At which biaxial strain in the (10-10) plane does the volume per atom of InAgO2 (R-3m) reach 14.28 Å³, within 0.03 Å³? Calculations with PBEsol in the unnamed code answer this. The data set covers -3.6, -2.4, -1.2 and 0 % and no other settings.

The search begins at 0 %, with a result of 14.63 Å³. So far the result is too high. We know that stretching a crystal usually gives it more volume. This points to -1.2 %, which gives 14.45 Å³. By a straight line through the last two points, the target lies at about -2.3 %. Nearest setting: -2.4 %. Result: 14.27 Å³. This is within the tolerance. The search ends here.